### Screen of crystals of three elements by mean nearest-neighbour distance

For 13 crystals of three elements, the question is which one has a mean nearest-neighbour distance of 1.99 Å, give or take 0.04 Å. The mean nearest-neighbour distance of each candidate is calculated in turn with PET-MAD-S 1.6 in UPET. Below, each candidate is shown with its mean atomic mass, which is available in advance.

\begin{tabular}{lrr}
\hline
candidate & structure & mean atomic mass (u) \\
\hline
KMgBi & P4/nmm & 90.8 \\
Al2NiCu & Imm2 & 44.1 \\
TiSi5N8 & I-4 & 21.5 \\
NbGaBr6 & R-3 & 80.3 \\
Al4Sb3As & P-4m2 & 68.5 \\
ZnCd3Se4 & Pm & 89.8 \\
MgNbMo2 & P2/m & 77.3 \\
Ba2HF3 & R3m & 55.4 \\
Sc3Ga2N5 & C2/m & 34.4 \\
Co4Si3Ge & R3 & 49.1 \\
ScCo3B2 & P6/mmm & 40.6 \\
Zn2CdS3 & R3 & 56.6 \\
Cs2SiTe4 & P-1 & 114.9 \\
\hline
\end{tabular}

The choice of candidates follows a pattern seen in earlier results for crystals of three elements: a higher mean atomic mass mostly comes with a larger mean nearest-neighbour distance.

1. For Zn2CdS3, the first candidate, the result is 2.37 Å.
2. With the result too high, Sc3Ga2N5 follows, having a lower mean atomic mass of 34.4 u. It gives 2.12 Å.
3. Following a straight line through the previous two results, a mean atomic mass of about 22.9 u should hit the target. The candidate nearest to that is TiSi5N8 (21.5 u), giving 1.75 Å.

After three runs, the search ends without a match. Judging from the computed results and the search rule, the mean atomic mass of the wanted crystal is expected to lie between 21.5 u and 34.4 u. No remaining candidate has a mean atomic mass in that interval. The closest result was that of Sc3Ga2N5, with 2.12 Å.